This section determines, by calculation with MACE-MPA-0+D3(BJ) in MACE, the biaxial strain in the (0001) plane that gives WS2 (P6_3/mmc) a volume per atom of 17.743 Å³ to within 0.030 Å³. At settings other than -0.75, 0, +0.75 and +1.5 %, no runs could be done.

Starting at 0 %, one obtains 17.931 Å³.

It is known that stretching a crystal usually gives it more volume. With the current value too high, the search therefore moves to -0.75 %, where the result is 17.745 Å³. The deviation from the target is now within the tolerance, and the search is concluded.